Using SevenNet 0.13.0 and SevenNet-0, we search for the biaxial strain in the (001) plane at which NiCu2Sn (Amm2) reaches a strain normal to the plane of 1.541 % within 0.300 %. Calculations are available only at the following settings: -2, -1, +1 and +2 %.

A first calculation at -2 % returns 3.364 %.

Recall that a crystal that is stretched in a plane usually gets thinner across it. The value so far being too high, the next run takes -1 %, and the result is 1.567 %.

With this result inside the tolerance, the search ends after two runs.